# Which pressure gives KLaTiO4 (P4/nmm) the wanted minimum direct gap

At which pressure does KLaTiO4 (P4/nmm) reach a minimum direct gap of 2.638 eV, to within 0.006 eV? This is settled by PBEsol calculations run in VASP 6.6.1. Only 0, 2.5, 5 and 7.5 GPa are available as settings for the runs.

The search starts at 2.5 GPa, which gives 2.567 eV. The value lies below the target. Since one run cannot tell which direction helps, a second is made at 5 GPa, with 2.603 eV.

From the last two runs, a linear estimate gives roughly 7.4 GPa. The closest setting that can be run is 7.5 GPa, and it yields 2.636 eV. Close enough to 2.638 eV. Done after three runs.